The goal is to find, among 12 crystals that contain osmium, one with a longitudinal speed of sound of 5.52 km/s ± 0.10 km/s. Each candidate is calculated with PET-OMat-S in UPET. Earlier calculations give the following values of mean nearest-neighbour distance for the candidates.

| candidate | structure | mean nearest-neighbour distance (Å) |
|---|---|---|
| RuOs3P8 | C2/m | 2.295 |
| Y4MgScOs2 | R-3m | 3.047 |
| Ta2OsMo | Heusler | 2.775 |
| RuOsP4 | P2_1/c | 2.293 |
| OsO3 | ReO3 type | 1.886 |
| LaOs3Si2 | P6/mmm | 2.604 |
| Lu3ScOs8 | P3m1 | 2.745 |
| Ru3OsSb8 | C2/m | 2.654 |
| Ru3OsAs8 | C2/m | 2.468 |
| Co2Os | C2/c | 2.510 |
| Mg4OsN4 | P-43m | 2.089 |
| VOsSb | half-Heusler | 2.635 |

For crystals that contain osmium, earlier results link a larger mean nearest-neighbour distance to a lower longitudinal speed of sound in most cases. This trend guides which candidate is tried next.

We start with Ru3OsSb8. Its longitudinal speed of sound comes out as 4.78 km/s. The value falls short. Ru3OsAs8, with a smaller mean nearest-neighbour distance of 2.468 Å, is tried next and gives 5.76 km/s. A linear estimate from the last two results points to a mean nearest-neighbour distance near 2.514 Å. The closest remaining candidate is Co2Os, at 2.510 Å, with a result of 5.40 km/s. No untried candidate has a mean nearest-neighbour distance between 2.468 Å and 2.510 Å, which is where the results and the search rule place the wanted crystal. The search therefore stops after three runs. Of all results, the one for Co2Os came closest, at 5.40 km/s.